The task is to find the share of Mg replaced by Li at which MgAg (CsCl type) has a bulk modulus of 67 GPa, within 1 GPa, using PET-OMAD-S in UPET 0.3.1. Calculations are available only at the following settings: 0, 33.3, 66.7 and 100 %.

The first run, at 66.7 %, gives 54 GPa.
This is too low, and one run does not show which way to go. A second run at 100 % gives 48 GPa.
Going the other way, the run at 33.3 % gives 60 GPa.
The change was in the right direction but too small. Going on to 0 % gives 67 GPa.
The result meets the target of 67 GPa within the tolerance, so no further run is needed. The search took four runs.